The aim was to find the shear strain between [11-20] and [0001] at which Bi2Te2S (R-3m) has a mean nearest-neighbour distance of 3.0456 Å, to within 0.0008 Å, using rev-vdW-DF2 calculations in CP2K 2026.2. Calculations are available only at 0, +1.2, +2.4 and +3.6 %, so the answer is limited to these settings.

The first run, at 0 %, gives 3.0619 Å. With the first run at an extreme setting giving too high a value, there was only one way to go, and +1.2 % was run next, giving 3.0570 Å. A linear estimate from the last two runs points to about +4.0 %. We used +3.6 %, as near to this as possible, and found 3.0452 Å. This is within the tolerance, which ends the search after three runs.